The question is which pressure brings the minimum direct gap of BaSnO3 (cubic perovskite) to 2.845 eV, within 0.070 eV. It is answered with r2SCAN+D3(BJ) in VASP 6.6.1. The data set covers 0, 5, 10 and 20 GPa and no other settings.

The first run, at 20 GPa, gives 3.452 eV. The first result, from an end setting, was too high. Settings on one side are all that is left. We try 5 GPa next. The result is 2.482 eV. A straight line through the last two runs reaches the target at about 10.6 GPa. The nearest available setting is 10 GPa. It gives 2.829 eV. That is within the tolerance. In total the search took three runs.